# Screening crystals of space group Pmc2_1 for a target density of states near the Fermi level

Goal: a density of states near the Fermi level of 0.215 states/eV per atom, within 0.020 states/eV per atom, among 13 crystals of space group Pmc2_1. Method PBEsol, program FLEUR, one crystal per run.

Listed below: candidates and mean atomic mass (known beforehand).

\begin{tabular}{lr}
\hline
candidate & mean atomic mass (u) \\
\hline
FeCoB2 & 34 \\
Al2CoPt & 77 \\
TiPtGe2 & 97 \\
PdPtSiGe & 101 \\
CoCuSiGe & 56 \\
CoNiSiGe & 55 \\
CoNiSi2 & 43 \\
SrTiSi2 & 48 \\
PdPtSi2 & 89 \\
Al2CoNi & 43 \\
CoPtSi2 & 78 \\
Al2CoCu & 44 \\
NiPtSiGe & 89 \\
\hline
\end{tabular}

The choice of candidates relies on earlier results for crystals of space group Pmc2_1, in which a higher mean atomic mass has mostly come with a lower density of states near the Fermi level.

The first candidate, CoCuSiGe, gives 0.317 states/eV per atom. Too high, so the search moves to a higher mean atomic mass. CoPtSi2, with 78 u, gives 0.225 states/eV per atom. That meets the target of 0.215 states/eV per atom, so this crystal is the one looked for. Stopped after two runs.